The minimum direct gap of ScGaO3 (R32) is calculated at several values of biaxial strain in the (0001) plane with B3LYP+D3(BJ) in the unnamed code, until it reaches 5.5 eV to within 0.1 eV. All structures used here had previously been relaxed with PBE. The settings open to calculation are limited to -2.4, -1.2, 0, +1.2 and +2.4 %.

The first run, at −2.4 %, gives 6.2 eV. With the first result too high at an end of the range, only one side of the settings was left to try. Setting −1.2 % came next and yielded 6.0 eV. The change was in the right direction but insufficient. At 0 %, further along, the result is 5.8 eV. Still short of the target, though in the right direction. Going further, to +2.4 %, gives 5.2 eV. A straight line through the last two runs reaches the target at about +1.2 %. The nearest available setting is +1.2 %, which gives 5.5 eV. This meets the target within the tolerance, so the search is complete after five runs.